The biaxial strain in the (0001) plane required for the mean nearest-neighbour distance of Pt2Si (P-62m) to reach 2.472 Å, within a tolerance of 0.003 Å, is located by a series of PW91 runs in SIESTA 5.4.2. Calculations were restricted to -2.4, -1.2, 0, +1.2 and +2.4 %.

An initial run at 0 % yields 2.454 Å. The current value was too low. Given that stretching a crystal usually moves its atoms apart, a run at +1.2 % was carried out, and 2.470 Å was found. With this value, the target of 2.472 Å is reached within the tolerance after two runs, and the search was stopped.